Let us ask at what pressure the volume per atom of LaCu2 (P6/mmm) equals 18.5 Å³, allowing a tolerance of 0.1 Å³. The answer comes from calculations with PBEsol, made in VASP. For this question the available settings are 0, 1.5, 3, 4.5 and 6 GPa, and the answer must be drawn from among them.

The search starts at 3 GPa, where the calculation gives 19.0 Å³.

The value so far is too high. Since pressure lowers the volume per atom, the next setting lies on the side that corrects this, and it is 6 GPa. It gives 18.4 Å³. The target of 18.5 Å³ is thus met within the tolerance, and the search ends.